Which of 11 crystals that contain zirconium has a density of states near the Fermi level of 0.58 states/eV per atom, within 0.02 states/eV per atom? We calculate the density of states near the Fermi level one candidate at a time with PW91 in FLEUR MaX-R8.1. Before these calculations, all structures were relaxed with a different method, PBE.

The table below lists the mean atomic mass of each candidate, which is already known:

| candidate | structure | mean atomic mass (u) |
|---|---|---|
| ZrSiH3 | Cmcm | 24 |
| Zr4ZnGeC2 | P-6m2 | 66 |
| Zr4HgGeC2 | P-6m2 | 83 |
| Zr2Ti3N5 | R-3m | 40 |
| Zr4CdGeC2 | P-6m2 | 72 |
| MgZr4GeC2 | P-6m2 | 61 |
| ZrNi2 | cubic Laves | 70 |
| Zr4Si3Ge | P2/m | 65 |
| ZrTiSi2 | Pmc2_1 | 49 |
| ZrTaSiC | R3m | 78 |
| ZrSbH3 | Cmcm | 43 |

Candidates are chosen using a trend seen in earlier results for crystals that contain zirconium. Those with a higher mean atomic mass mostly show a higher density of states near the Fermi level. We begin with Zr2Ti3N5, which gives 0.41 states/eV per atom. The result falls short of the target. We move to a higher mean atomic mass and take ZrTiSi2 (49 u), which yields 0.31 states/eV per atom. The result for ZrTiSi2 moved away from the target, against the rule of thumb, so the mean atomic mass is not all that counts. The search continues. Since the value is below the target, we turn to ZrNi2, with a higher mean atomic mass of 70 u. It returns 1.05 states/eV per atom. A linear estimate from the last two results gives a mean atomic mass of about 57 u. The closest remaining candidate is MgZr4GeC2, at 61 u, which yields 0.58 states/eV per atom. With this, the crystal that was looked for is found.